This section searches 12 crystals of space group C222 that contain tin for one with a maximum zone-centre phonon frequency without LO shift of 146.22 cm⁻¹, within 10.00 cm⁻¹, calculating one candidate at a time with SevenNet-l3i5 in SevenNet 0.13.0.

Below, each candidate appears with its known mean atomic mass.

| candidate | mean atomic mass (u) |
|---|---|
| CoNiSn8 | 106.7 |
| CuAuSn8 | 121.0 |
| NiCuSn8 | 107.2 |
| CoCuSn8 | 107.2 |
| AuSn8Sb | 126.8 |
| NiPdSn8 | 111.5 |
| AuHgSn8 | 134.7 |
| HfSi4Ge6Sn | 70.4 |
| In2AuSn2 | 132.8 |
| AuSn2Bi2 | 170.5 |
| Ti2SnO6 | 34.5 |
| Cr2MoSn6 | 101.4 |

Since earlier results for crystals of space group C222 that contain tin show a lower maximum zone-centre phonon frequency without LO shift mostly where the mean atomic mass is higher, the candidates are chosen with this in mind.

1. The search begins with NiCuSn8, which gives 134.43 cm⁻¹.
2. The next candidate, CoNiSn8, has a lower mean atomic mass (106.7 u), as the last result was too low. It gives 150.63 cm⁻¹.

With this crystal found, the search is complete after two runs.